Calculations with optB88-vdW in CP2K 2026.2, done one candidate at a time, are used to find which of 11 crystals that contain nitrogen has a minimum direct gap of 5.0 eV within 0.1 eV. The crystal structures had been relaxed with r2SCAN before these calculations.

For every candidate the mean atomic mass is already available:

```
candidate,mean atomic mass (u)
Sc2InN3 (I4/mmm),41
Ga5AsP3N (Imm2),53
SrC2S2N2 (C2/c),29
Si2N2O (Cmc2_1),20
Al3InN4 (Cm),31
Sc5InN6 (C2/m),35
YScInN3 (Imm2),48
AlGa2N3 (Immm),35
Ba2CdN2 (I4/mmm),83
GaIn4BN6 (Cm),52
SrSe2C2N2 (C2/c),43
```

Earlier results for crystals that contain nitrogen show that those with a higher mean atomic mass mostly have a smaller minimum direct gap. This guides the choice among the candidates.

The search opens with Ba2CdN2, whose minimum direct gap comes out as 0.5 eV. The value is below the target. A candidate with a lower mean atomic mass, AlGa2N3 at 35 u, gives 1.3 eV. With the result too low, Si2N2O is chosen for its lower mean atomic mass of 20 u. It returns 5.0 eV. This is the crystal the search was looking for, found after three runs.